Here the question is at which pressure the lattice parameter c of NiAs (NiAs type) comes to 4.944 Å (within 0.006 Å). Calculations with PET-MAD-S 1.6 in UPET 0.3.1 provide the answer. Runs are available at 0, 2.5, 5 and 10 GPa and at no other settings.

At 10 GPa, the starting point, the result is 4.862 Å.

The value so far is too low. Since pressure usually shortens the lattice parameters, the next run moved to 2.5 GPa, which gave 4.941 Å.

The value 4.941 Å at 2.5 GPa is close enough to 4.944 Å, which completes the search in two runs.